For Mo (bcc), which thickness of a film with (110) faces brings the density of states near the Fermi level to 1.04 states/eV per atom, within 0.01 states/eV per atom? Each trial is a PBE calculation in CP2K. The available settings are 4.5, 8.9, 13.4 and 17.9 Å. There are no runs at any other setting.

At 8.9 Å, the result is 0.96 states/eV per atom. Too low, and one run alone gives no direction. At 13.4 Å the result is 0.82 states/eV per atom. Wrong direction. We go to 4.5 Å, on the other side, and get 1.04 states/eV per atom. This lies within the tolerance of the target, and the search is done.